Using PET-OMAD-S in UPET, we search for the thickness of a film with (001) faces that gives InBi (P4/nmm) a mean nearest-neighbour distance of 3.0710 Å, within a tolerance of 0.0020 Å. Calculations can be done at 4.9, 9.8, 14.7 and 19.6 Å and at no other settings.

A first run at 4.9 Å comes out at 3.0493 Å. We started at the edge of the range and landed too low. From here the search can only go one way, so we try 14.7 Å. This gives 3.0721 Å. That is within the tolerance, so the search ends here after two runs.